## Tuning the density of Sb2Te3 (R-3m) by biaxial strain in the (0001) plane

The aim of this series is to determine at which biaxial strain in the (0001) plane the density of Sb2Te3 (R-3m) reaches 6.34 g/cm³, within 0.01 g/cm³. Calculations with r2SCAN+rVV10 in VASP are used to answer this. Only the settings -1.5, -1, -0.5 and 0 % are open to calculation in the present work.

The initial run was made at 0 % and produced 6.31 g/cm³. The value obtained so far is too low. Since stretching a crystal usually lowers its density, the next run was made at −1 %, which gives 6.36 g/cm³.

A straight line through the last two runs reaches the target at about −0.60 %. The nearest available setting is −0.5 %, which gave 6.34 g/cm³. This value agrees with the target of 6.34 g/cm³ within the tolerance, and the search ends here.